The maximum atomic spin moment of crystals that contain chromium and a search for a set value

Which of 10 crystals that contain chromium has a maximum atomic spin moment of 2.2 μB, within 0.1 μB? We calculate the maximum atomic spin moment for one candidate at a time, using PBEsol in SIESTA 5.4.2.

The table below lists the density of states near the Fermi level of each candidate. These values come from earlier calculations.

| candidate | structure | DOS within 0.2 eV of the Fermi level (states/eV per atom) |
|---|---|---|
| BaCr2As2 | I4/mmm | 0.798 |
| TiCr4C5 | R-3m | 0.747 |
| CrNiGe | P6_3/mmc | 0.773 |
| TiNbCrN3 | P3m1 | 0.394 |
| VCrCN | P4/mmm | 0.837 |
| CrGe | P2_13 | 0.898 |
| Cr2SbCl | R-3m | 0.315 |
| CrPt | P4/mmm | 1.045 |
| NbCrRu2N4 | P3m1 | 0.795 |
| NbCrN2 | P3m1 | 0.506 |

For crystals that contain chromium, earlier results show that the density of states near the Fermi level and the maximum atomic spin moment mostly move in opposite ways. So a higher density of states near the Fermi level points to a smaller maximum atomic spin moment. I chose candidates with this in mind.

Our first candidate is CrNiGe, with a calculated maximum atomic spin moment of 1.8 μB. Since the result is too low, we look for a lower density of states near the Fermi level. TiCr4C5 has 0.747 states/eV per atom. Its result is 1.3 μB. For TiCr4C5, the result went the wrong way. The rule of thumb does not hold here. The density of states near the Fermi level alone does not decide the result. The search goes on. Since the result is too low, we look for a lower density of states near the Fermi level. NbCrN2 has 0.506 states/eV per atom. Its result is 1.5 μB. This is too low. So we pick a crystal with a lower density of states near the Fermi level: Cr2SbCl, with 0.315 states/eV per atom. It gives 3.8 μB. From the last two results, a straight line suggests a density of states near the Fermi level near 0.448 states/eV per atom. We take TiNbCrN3, whose density of states near the Fermi level is 0.394 states/eV per atom. The result is 2.3 μB. That matches the target of 2.2 μB within the tolerance. The search ends with this crystal.